### Finding the biaxial strain in the (110) plane that gives MnFe2Ni9 (P4/mmm) a chosen volume per atom

For MnFe2Ni9 (P4/mmm), I searched for the biaxial strain in the (110) plane that gives a volume per atom of 11.580 Å³ within 0.030 Å³, using calculations with SevenNet-l3i5 in SevenNet 0.13.0. My calculations are limited to the settings -1.5, 0, +1.5 and +3 %.

For a starting point I chose 0 %. This gave 11.108 Å³. Because stretching a crystal usually gives it more volume, and my value was too low, I tried +3 % next and obtained 11.564 Å³. I reached the target at +3 % with a value of 11.564 Å³, after two runs.